I wanted to know at which pressure the lattice parameter a of La2YTaO7 (Cmmm) reaches 7.3476 Å, within 0.0100 Å. I answered this with calculations using PET-OMat-S in UPET. Calculations are possible at 0, 2.5, 5, 7.5 and 10 GPa only, and at no other setting.

I started at 0 GPa, which gives 7.5782 Å. So far the value is too high. Since pressure usually shortens the lattice parameters, I moved to 5 GPa, which gives 7.4162 Å. A straight line through the two latest runs points to about 7.1 GPa. The nearest available setting is 7.5 GPa, where I obtained 7.3453 Å. With this result the search is finished, after three runs in total.